### Matching a wanted volume per atom within crystals that contain oxygen

We search 11 crystals that contain oxygen for a volume per atom of 14.28 Å³, within 0.10 Å³. Each candidate is calculated in turn with MACE-MPA-0 in MACE 0.3.16.

The table below gives the known mean atomic mass of each candidate.

```
candidate     structure  mean atomic mass (u)
ZnRh2O4          spinel                    48
LaLu2YO6         P4/mmm                    67
Ba2Zr3PbO9       P4/mmm                    60
Ce2CoO4          I4/mmm                    58
SrCaHfSnO6          I-4                    52
MgZnCu2O4            Pm                    35
ZrTaPb2O6        P4/mmm                    78
HfNbO4             R-3m                    56
La3Eu3Ga2O10       Fmm2                    65
CaHfTiPbO6      P-42_1m                    57
Mg2TiSnO6          Pmm2                    31
```

In earlier results for crystals that contain oxygen, the mean atomic mass and the volume per atom mostly rise together. A higher mean atomic mass thus points to a larger volume per atom. This guides the choice.

For Ce2CoO4, the first candidate, the volume per atom is 13.27 Å³.

The value falls short of the target. A higher mean atomic mass is called for. LaLu2YO6 has 67 u and gives 14.89 Å³.

The last two results suggest, on a straight line, a mean atomic mass of about 64 u. So La3Eu3Ga2O10 comes next, with 65 u. It gives 14.26 Å³.

The crystal matches the target within the tolerance. The search ends.